Screening crystals of two elements for a chosen minimum direct gap

The question is which of 10 crystals of two elements has a minimum direct gap of 4.52 eV. A tolerance of 0.10 eV is allowed. Each candidate is calculated one at a time with LDA in the unnamed code. The shortest interatomic distance of every candidate is known from earlier calculations. It is shown below.

```
candidate,structure,shortest distance (Å)
TiO2,anatase,1.91
TlBr,CsCl type,3.33
CdTe,zinc blende,2.77
ZnS,wurtzite,2.29
SiC,zinc blende,1.87
PbTe,rock salt,3.19
YN,rock salt,2.41
BP,zinc blende,1.94
GaAs,zinc blende,2.43
MgS,rock salt,2.56
```

The choice rests on earlier results for crystals of two elements. There, a larger shortest interatomic distance mostly comes with a smaller minimum direct gap.

1. We start with BP. The result is 3.43 eV.
2. The result lies below the target. So we move to a smaller shortest interatomic distance. SiC, with 1.87 Å, gives 4.53 eV.

That is the crystal we wanted. The search took two runs.